Out of 11 crystals that contain bismuth, the search looks for one with a formation energy of -0.700 eV/atom ± 0.100 eV/atom. Each candidate is calculated in turn with SevenNet-l3i5+D3(BJ) in SevenNet 0.13.0. The volume per atom of each candidate is known from earlier calculations and is listed below.

| candidate | volume per atom (Å³) |
|---|---|
| Bi2Te2Se (R-3m) | 31.656 |
| BiOF (R-3m) | 15.424 |
| KZr2BiO6 (Amm2) | 14.733 |
| Al4BiAs3 (P3m1) | 24.850 |
| Sc2AlBiO6 (P-6m2) | 12.855 |
| GeSnBi2O7 (Imma) | 12.987 |
| HfRhBi (half-Heusler) | 21.494 |
| BiSbTe3 (R3m) | 32.460 |
| Bi8Te9 (R-3m) | 33.682 |
| BiSbTe2S (C2/m) | 30.740 |
| AgBiSCl2 (Cmcm) | 23.548 |

Earlier results for crystals that contain bismuth show that those with a larger volume per atom mostly have a higher formation energy. This guides the choice of the next candidate. Bi8Te9 is taken first. Its formation energy comes out as -0.223 eV/atom. To bring the result down, a crystal with a smaller volume per atom is chosen, namely BiSbTe2S at 30.740 Å³, and it yields -0.222 eV/atom. Contrary to the tendency assumed, BiSbTe2S gives a result further from the target. Other factors besides the volume per atom evidently play a part. As the result exceeds the target, the next candidate should have a smaller volume per atom. AgBiSCl2, with 23.548 Å³, yields -0.727 eV/atom. This crystal is the one that was sought, and the search ends here.